The aim was to find the biaxial strain in the (001) plane at which the in-plane stress of Si3Ge2SnN8 (C2) reached -9.27 GPa, within 0.80 GPa. This was determined by calculations with PBEsol in VASP. Only the settings -2, -1, +1 and +2 % were accessible to the calculations.

The initial setting was -1 %, for which -4.33 GPa was obtained. The current value was too high, and because more stretching needs more tensile stress, the search turned to the side this implied. At -2 % the result was -8.83 GPa. As this was within the tolerance, the search stopped at that point.